# Search over pressure for a set lattice parameter a of Si (diamond)

Target: a lattice parameter a of 5.448 Å for Si (diamond), within 0.003 Å. To get there, the pressure is changed and each run is calculated in UPET with PET-OMat-S. We can set up runs at 0, 1, 2 and 3 GPa and at no other setting.

First run at 0 GPa: 5.467 Å. Pressure usually shortens the lattice parameters. With the value too high, that points to 1 GPa as the next setting. Result: 5.446 Å. Close enough to 5.448 Å. Stopped after two runs. Interpolation between the runs puts exactly 5.448 Å at about 0.90 GPa.